We have 11 crystals of space group I-4 and want one with a minimum optical phonon frequency of 42 cm⁻¹, allowing 3 cm⁻¹. Calculations with SevenNet-l3i5+D3(BJ) in SevenNet are made for one candidate at a time.

Earlier calculations have already provided the mean nearest-neighbour distance for all candidates. They are collected in the following table.

| candidate | mean nearest-neighbour distance (Å) |
|---|---|
| LaLuNb2O8 | 1.9776 |
| ScBiO4 | 1.9910 |
| GaCu2BSe4 | 2.2001 |
| LaYNb2O8 | 1.9825 |
| TlCu2BSe4 | 2.2471 |
| InCu2BSe4 | 2.2333 |
| GaNO4 | 1.4677 |
| GaIn4N5 | 2.0678 |
| AlInCu2Te4 | 2.5994 |
| AlCu2BSe4 | 2.1988 |
| Hf2SiGeO8 | 1.7914 |

We let earlier results for crystals of space group I-4 guide the choice. In those, a larger mean nearest-neighbour distance mostly came with a lower minimum optical phonon frequency. Starting with AlCu2BSe4, we obtain 51 cm⁻¹. This is too high, so we turn to a crystal with a larger mean nearest-neighbour distance: InCu2BSe4, whose mean nearest-neighbour distance is 2.2333 Å. It gives 50 cm⁻¹. Too high, then, and so the next candidate should have a larger mean nearest-neighbour distance. We take TlCu2BSe4 (2.2471 Å) and find 44 cm⁻¹. This value is within the tolerance, so this crystal is the one we wanted.